We search for the strain along [010] under uniaxial stress at which the band gap of AlInBN3 (P2_1) reaches 2.432 eV within 0.007 eV, using WC calculations in SIESTA. We relax all crystal structures with PBEsol before these calculations. The available settings are limited to -3.6, -2.4, -1.2 and 0 %.

The search begins at -3.6 %, which gives 2.381 eV. The result at the extreme setting lies below the target, which leaves settings on a single side. Of these, -2.4 % is the next to run, and it returns 2.429 eV. The result meets the target of 2.432 eV within the tolerance, so the search stops after two runs.